**Which of the crystals that contain tantalum has the wanted maximum zone-centre phonon frequency without LO shift**

There are 9 crystals that contain tantalum to choose from. The target is a maximum zone-centre phonon frequency without LO shift of 192 cm⁻¹, with a tolerance of 20 cm⁻¹. The candidates are calculated one after another with PET-MAD-S 1.6 in UPET 0.3.1.

The table below lists the volume per atom of each candidate. These values come from earlier calculations.

| candidate | structure | volume per atom (Å³) |
|---|---|---|
| TiTa2N3 | I4/mmm | 10.40 |
| Ta3Nb | P4/mmm | 18.20 |
| TaSiGe2 | R3m | 22.86 |
| Ta2WN3 | P-6m2 | 10.55 |
| Ta4Nb3C7 | R-3m | 11.20 |
| Ta2Nb3N5 | Cm | 10.85 |
| Ta2SiC | Pmmn | 13.81 |
| TaNb3W4 | Cmmm | 16.99 |
| Ta3Al3C5 | P6_3/mmc | 11.17 |

Among crystals that contain tantalum, a larger volume per atom mostly goes with a lower maximum zone-centre phonon frequency without LO shift. This is known from earlier results. It helps us choose the next candidate.

The first candidate is Ta2WN3. Its maximum zone-centre phonon frequency without LO shift comes out as 520 cm⁻¹.

This result is too high. So the next candidate should have a larger volume per atom. I chose TaNb3W4, with a volume per atom of 16.99 Å³. It gives 192 cm⁻¹.

This crystal meets the target. No further candidates need to be checked.